Starting from 12 films that contain aluminium, candidates were calculated one by one with r2SCAN+rVV10 in VASP 6.6.1 to find one with an ionisation energy of 5.118 eV, within 0.050 eV. Relaxed structures were taken from prior PBEsol calculations.

The band gap of each candidate was known from earlier calculations and is listed below.

| candidate | crystal structure | film | band gap (eV) |
|---|---|---|---|
| AlSb(110) | – | 13 Å, Sb at the surface | 0.8 |
| Al2SbP(11-20) | R3m | 10.3 Å | 0.6 |
| Al2Ge2O7(001) | C2/c | 4.6 Å | 3.9 |
| Al3Sb2P(110) | – | 13 Å, P at the surface | 0.8 |
| Sc2Al3N5(001) | – | 10 Å, Sc at the surface | 0.8 |
| AlGaInN3(010) | Cm | 14.7 Å | 1.6 |
| AlGaInAs3(11-20) | P3m1 | 6.2 Å | 0.6 |
| Al2B3SbN6(11-20) | – | 9 Å, Sb at the surface | 3.4 |
| Al2CO(11-20) | P-6m2 | 6.9 Å | 2.7 |
| Al3Ga2AsP4(11-20) | R3m | 7.8 Å | 1.5 |
| Al5As3P2(100) | I-4m2 | 4.0 Å | 2.3 |
| Li2AlGaO4(010) | C2/m | 5.7 Å | 3.6 |

In earlier results for films that contain aluminium, those with a larger band gap mostly also had a higher ionisation energy, and this trend guided the search. The search began with Al2B3SbN6(11-20), whose ionisation energy came out as 5.178 eV. To bring the value down, a smaller band gap was needed. Al2CO(11-20), with a band gap of 2.7 eV, came next and gave 5.449 eV. For Al2CO(11-20), the value moved the wrong way despite the rule of thumb, which showed that the band gap was not the only factor. The search was continued. Since the value was too high, AlGaInN3(010) was calculated next, as its band gap of 1.6 eV was smaller. The result was 5.428 eV. The value exceeded the target, so the search moved to a smaller band gap, taking Al3Ga2AsP4(11-20) (1.5 eV). It gave 5.781 eV. Al3Ga2AsP4(11-20) did not follow the rule of thumb, and its result lay further from the target. The band gap was thus not all that counted, and the search went on. Since the value was too high, AlSb(110) was calculated next, as its band gap of 0.8 eV was smaller. The result was 5.084 eV. This crystal met the target of 5.118 eV and was therefore the one sought.